Which of 10 crystals of space group Cmm2 that contain arsenic has a lattice parameter c of 6.10 Å, within 0.02 Å? We calculate the lattice parameter c with PBE in VASP 6.6.1, one candidate after another. We start from the known mean atomic mass of the candidates, listed below.

```
candidate     mean atomic mass (u)
Al2In2AsP3                    56.4
In4As3P                       89.4
AlIn3As2N2                    68.7
Y3ZnTlAs2P2                   83.1
Cu3AsSe2S2                    61.0
Ga3InSb2As2                   89.7
Cu2AuAsSe2S2                  77.6
Al2Ga2SbAs3                   67.5
Ga2In2AsP3                    67.1
Al3InSb2As2                   73.6
```

The choice follows a trend from earlier results for crystals of space group Cmm2 that contain arsenic: where the mean atomic mass is higher, the lattice parameter c is mostly larger as well.

We calculate In4As3P first and obtain 6.13 Å. Since the result is too high, the next candidate has a lower mean atomic mass. We choose Y3ZnTlAs2P2 (83.1 u) and obtain 6.56 Å. With Y3ZnTlAs2P2, the search moves away from the target instead of toward it, so the mean atomic mass is not the only factor. Since the result is too high, the next candidate has a lower mean atomic mass. We choose Al2Ga2SbAs3 (67.5 u) and obtain 5.86 Å. A straight line through the last two results crosses the target at a mean atomic mass near 72.8 u. We therefore calculate Al3InSb2As2, whose mean atomic mass of 73.6 u is closest, and get 6.09 Å. This crystal is the one the search looks for, so it ends here.